The search concerns Sc2ZnSi (P4/mmm) and asks which pressure brings its lattice parameter c to 6.210 Å, within 0.005 Å. The answer is obtained from PBEsol calculations in VASP. Calculations are available only at 0, 1.5, 3, 4.5 and 6 GPa.

Initially, a run is made at 0 GPa. It returns 6.288 Å. So far the result is too high. It is known that pressure usually shortens the lattice parameters. The search therefore moves to 3 GPa, and the result there is 6.233 Å. A straight line through the two most recent results suggests the target near 4.3 GPa. The closest available setting is at 4.5 GPa, and there the value is 6.208 Å. This is within the tolerance of the target, and the search ends here.